## Screening crystals that contain silver by density

The aim is to find, among 9 crystals that contain silver, a crystal whose density is 5.531 g/cm³ within 0.200 g/cm³. We use SCAN in GPAW and calculate one candidate at a time. The known mean atomic mass of each candidate is given in the following table.

| candidate | structure | mean atomic mass (u) |
|---|---|---|
| ZrCu2Ag | Heusler | 81.5 |
| TiAlAgIr | F-43m | 93.7 |
| AgGaS2 | I-42d | 60.4 |
| YAg3B | Pm-3m | 84.7 |
| InAg3 | Cu3Au type | 109.6 |
| Al3Ag | Pmmm | 47.2 |
| Li2NbAgS4 | P-42m | 42.9 |
| Ti2CuAg | P4mm | 66.8 |
| In2Ag | C2/m | 112.5 |

Earlier results for crystals that contain silver show that those with a higher mean atomic mass mostly have a higher density. This guides the choice of candidates.

The first candidate is Ti2CuAg, and its density comes out as 7.226 g/cm³. The result is above the target. Next is Li2NbAgS4, with a lower mean atomic mass of 42.9 u, which gives 2.601 g/cm³. Linear estimation from the last two results points to a mean atomic mass of about 58.0 u. Next is AgGaS2, closest at 60.4 u, giving 4.654 g/cm³. The search ends here without a match. Going by the results so far and the rule that guided the search, the crystal we want should have a mean atomic mass between 60.4 u and 66.8 u, but none of the candidates we have not yet tried falls in that range. The closest result was that of AgGaS2, at 4.654 g/cm³.